### Screening barium vacancies in crystals that contain oxygen for defect formation energy

This section identifies which of 13 barium vacancies in crystals that contain oxygen has a defect formation energy of 7.478 eV, within 0.100 eV. The defect formation energy is calculated for one candidate at a time with PBE in Quantum ESPRESSO. Each candidate's maximum shift of a host atom has been determined in earlier calculations. The values are as follows.

| candidate | crystal structure | defect | max. shift of a host atom (Å) |
|---|---|---|---|
| Ba2CuSeO2 | P4/mmm | Ba vacancy, cell of 23 atoms | 0.24 |
| Ba2ScTaO6 | P4/mmm | Ba vacancy, cell of 29 atoms | 0.12 |
| Ba2ZrO4 | I4/mmm | Ba vacancy, cell of 34 atoms | 0.28 |
| Ba3ZrSnO7 | I4mm | Ba vacancy (site 1 of 3), cell of 23 atoms | 0.11 |
| BaSrTi2O6 | P4mm | Ba vacancy, cell of 39 atoms | 0.07 |
| BaTiO3 | R3m | Ba vacancy, cell of 34 atoms | 0.10 |
| BaSnO3 | cubic perovskite | Ba vacancy, cell of 39 atoms | 0.12 |
| Ba2TaBiO6 | I4/m | Ba vacancy, cell of 29 atoms | 0.60 |
| Ba2YNbO6 | Fm-3m | Ba vacancy, cell of 29 atoms | 0.14 |
| BaCa2PbO | P4/mmm | Ba vacancy, cell of 29 atoms | 0.60 |
| Ba2YCu3O7 | Pmmm | Ba vacancy, cell of 25 atoms | 0.20 |
| BaZrO3 | cubic perovskite | Ba vacancy, cell of 39 atoms | 0.12 |
| Ba2MgWO6 | Fm-3m | Ba vacancy, cell of 29 atoms | 0.10 |

For barium vacancies in crystals that contain oxygen, previous results show a lower defect formation energy in most cases where the maximum shift of a host atom is larger. This relation directs the search.

The search begins with the Ba vacancy in Ba2TaBiO6, whose defect formation energy comes out as 6.495 eV. This is too low, so a crystal with a smaller maximum shift of a host atom is taken next: the Ba vacancy in Ba2ZrO4, whose maximum shift of a host atom is 0.28 Å. It gives 7.433 eV. With its result inside the tolerance, this crystal is the one sought, and no further candidates are examined.